Which of 11 crystals that contain arsenic has a maximum zone-centre phonon frequency without LO shift of 576.6 cm⁻¹, within 10.0 cm⁻¹? We calculate the maximum zone-centre phonon frequency without LO shift with PET-MAD-S 1.6 in UPET, one candidate at a time.

From earlier calculations, the bulk modulus of each candidate is known:

| candidate | bulk modulus (GPa) |
|---|---|
| GaIn4As3N2 (R3m) | 77 |
| In5AsN4 (R3m) | 110 |
| Al5In2As5P2 (R3m) | 67 |
| K2AgAs (P6_3/mmc) | 17 |
| CsCd4AsN2 (P4/mmm) | 42 |
| Ga7As3P4 (R3) | 71 |
| RbKAs2F12 (P-1) | 20 |
| Al5Ga3As4N4 (Cm) | 90 |
| GaIn3As2N2 (Pmm2) | 90 |
| Ga4InAs3P2 (R3m) | 66 |
| Al4AsP3 (P-43m) | 76 |

Among crystals that contain arsenic, earlier results link bulk modulus and maximum zone-centre phonon frequency without LO shift: those with a higher bulk modulus mostly have a higher maximum zone-centre phonon frequency without LO shift. This helps us pick.

For Ga4InAs3P2, the first candidate, the maximum zone-centre phonon frequency without LO shift is 366.8 cm⁻¹. The result is below the target. Next: a crystal with a higher bulk modulus, namely In5AsN4 (110 GPa). Result: 579.9 cm⁻¹. The result is within the tolerance of the target. We have found the crystal.